We want to find the biaxial strain in the (110) plane at which GaAlAs2 (P-4m2) has a density of 4.65 g/cm³, to within 0.01 g/cm³. The calculations use r2SCAN in the unnamed code. Keep in mind that the runs are limited to -3, -1.5, 0, +1.5 and +3 %.

We start at 0 % and get 4.48 g/cm³. So far the result is too low. We know that stretching a crystal usually lowers its density. That points us to -1.5 %, and this run gives 4.56 g/cm³. A linear estimate from the last two points puts the target near -3.2 %, so we run at -3 %, the closest setting, and get 4.64 g/cm³. That meets the target, so we stop after three runs.